Finding the right pressure for a chosen isotopically pure lattice thermal conductivity at 300 K in YPtSb (half-Heusler)

For YPtSb (half-Heusler), the aim is an isotopically pure lattice thermal conductivity at 300 K of 6.4 W/(m K), within 0.1 W/(m K). The question is what pressure gets there, and PET-OMAD-S calculations in UPET answer it. The calculations can only be run at a fixed set of settings: 0, 0.5, 1, 1.5 and 2 GPa.

Starting at 0.5 GPa, the calculation gives 6.7 W/(m K). The value is above the target. With a single point the direction is unclear, so the next run is at 0 GPa, giving 6.4 W/(m K). With that, the target of 6.4 W/(m K) is met within the tolerance after two runs.